At what biaxial strain in the (001) plane does the density of FePS3 (C2/m) reach 3.03 g/cm³, to within 0.01 g/cm³? We answer this with rVV10 calculations in the unnamed code. Since calculations could be done at 0, +0.75, +1.5 and +2.25 % only, the question must be answered among these values.

The search opens with a run at 0 %, which gives 3.09 g/cm³. At present the result is too high. We know that stretching a crystal usually lowers its density, and this points towards +0.75 %. That setting gives 3.06 g/cm³. A linear estimate based on the last two results gives about +1.50 %. The closest setting available is +1.5 %, and there the result is 3.02 g/cm³. That is close enough to 3.03 g/cm³, and the search stops after three runs.